Task: find the thickness of a hydrogen-capped film with (10-11) faces that gave C (P6_3/mmc) a band gap of 2.607 eV, to within 0.040 eV. The calculations were done with r2SCAN in VASP. We took the crystal structures as previously relaxed with PBE. The available settings were 4.8, 8.7, 12.5 and 16.4 Å, and no calculations were made between or beyond them.

Starting at 4.8 Å, we found 3.524 eV.
With the first run at the end of the available range and its result too high, every remaining candidate lay on one side. We took 8.7 Å next and obtained 2.881 eV.
That step moved in the right direction but fell short, so we went on to 12.5 Å and obtained 2.631 eV.
This fell within the tolerance, so the search was complete after three runs.